The question addressed was at what share of Ca replaced by Ba the lattice parameter a of CaClF (P4/nmm) would be 3.931 Å, with a tolerance of 0.030 Å. It was answered by a series of PBE calculations in GPAW. Only the settings 0, 25, 50, 75 and 100 % were accessible to the calculations.

The search began at 75 %, where the result was 4.342 Å. The result exceeded the target. With only one run, the direction of change was not yet known, so a further run was made at 25 %, which gave 4.076 Å. Continuing in the same direction, the next calculation was carried out at 0 % and gave 3.912 Å. This value satisfied the tolerance set for the target, and the search finished after three runs in total.